Which of the point defects in crystals that contain boron has the wanted substitution energy

Which of 10 point defects in crystals that contain boron has a substitution energy of 1.94 eV, within 0.10 eV? The substitution energy is calculated for one candidate at a time, with r2SCAN in the unnamed code.

Earlier calculations provide the distance to the site's neighbours. The table shows it for each candidate.

```
candidate,crystal structure,defect,mean distance to neighbours (Å)
TaB2,P6/mmm,"V-doped, cell of 24 atoms",2.393
ScB2,P6/mmm,"Ga-doped, cell of 24 atoms",2.008
FeCo3B4,Pm,"Cu-doped, cell of 32 atoms",2.174
MoB2,R-3m,"V-doped, cell of 24 atoms",2.303
UReB4,Cmmm,"Hf-doped, cell of 24 atoms",2.764
AlB2,P6/mmm,"Si-doped, cell of 24 atoms",2.399
RuB2,Pmmn,"Al-doped, cell of 24 atoms",2.125
Mo3B2,P4/mbm,"Cr-doped, cell of 30 atoms",2.583
TiB2,P6/mmm,"Mn-doped, cell of 54 atoms",2.377
B,R-3m,"Ge-doped, cell of 48 atoms",2.008
```

For point defects in crystals that contain boron, those with a larger distance to the site's neighbours mostly have a lower substitution energy. This guides the choice.

The calculation for Ga-doped ScB2 comes first. It gives a substitution energy of 2.34 eV. The result is above the target. We pick a crystal with a larger distance to the site's neighbours. This is Al-doped RuB2, at 2.125 Å. It gives 1.87 eV. This is the crystal we were looking for.